The Young's modulus of 12 crystals that contain nitrogen is computed candidate by candidate at the PET-OMAD-S level in UPET until a value of 304.27 GPa within 10.00 GPa is obtained. Values of the formation energy from earlier calculations are given below for all candidates.

```
candidate    structure  formation energy (eV/atom)
Al2InAsN2        I-4m2                     -0.4277
Hf5Nb3N8          P2/m                     -1.6741
Hf2Ta2CN3        P-6m2                     -1.3105
Li4Zn4PN3        P-43m                     -0.3119
ZrTa3Nb4N8        P3m1                     -1.3921
Zr3AlN            Cmcm                     -1.0850
TiNbN2             R3m                     -1.2362
Ga3In3Sb5N          Cm                     -0.0125
ZrMo5N6           C2/m                     -0.7633
Al2In6AsN7          Cm                     -0.1999
Y2Sc4AlGaN8       Fmmm                     -1.6102
Ta2WCN2           Amm2                     -0.8184
```

Earlier results for crystals that contain nitrogen show that a higher formation energy mostly goes with a lower Young's modulus, and this trend is used to guide the choice of candidates.

Calculation of the first candidate, Al2InAsN2, gives 120.13 GPa.

As the result is too low, Zr3AlN is calculated next, its formation energy of -1.0850 eV/atom being lower. It yields 188.77 GPa.

The result lies below the target, and the next candidate is therefore Y2Sc4AlGaN8, whose formation energy is lower at -1.6102 eV/atom. A value of 304.46 GPa is obtained.

This crystal is therefore the one sought, and the search was ended after three runs.